The aim is to find, among 12 crystals of the WC type that contain aluminium, one with a density of states near the Fermi level of 0.50 states/eV per atom (tolerance 0.02 states/eV per atom). Each candidate is calculated in turn with PBEsol in VASP 6.6.1.

Earlier calculations give the following mean nearest-neighbour distances for the candidates:

\begin{tabular}{lr}
\hline
candidate & mean nearest-neighbour distance (Å) \\
\hline
TaAl & 2.846 \\
AlNi & 2.460 \\
ZnAl & 2.780 \\
AlCu & 2.569 \\
LiAl & 2.821 \\
HfAl & 2.979 \\
NbAl & 2.851 \\
AlAg & 2.762 \\
AlPt & 2.605 \\
AlHg & 2.913 \\
AlP & 2.544 \\
AlIn & 3.098 \\
\hline
\end{tabular}

For crystals of the WC type that contain aluminium, previous results show a trend: larger mean nearest-neighbour distance, mostly higher density of states near the Fermi level. The choice of candidates follows it.

1. Starting with LiAl, the density of states near the Fermi level comes out as 0.28 states/eV per atom.
2. Below target, so the next candidate has a larger mean nearest-neighbour distance: HfAl at 2.979 Å. It gives 1.06 states/eV per atom.
3. Linear estimate from the last two points: mean nearest-neighbour distance about 2.866 Å. Nearest candidate left: NbAl at 2.851 Å. Result: 0.69 states/eV per atom.
4. The result is too high. TaAl, whose mean nearest-neighbour distance is 2.846 Å and so smaller, gives 0.50 states/eV per atom.

This crystal meets the target within the tolerance. Total: four runs.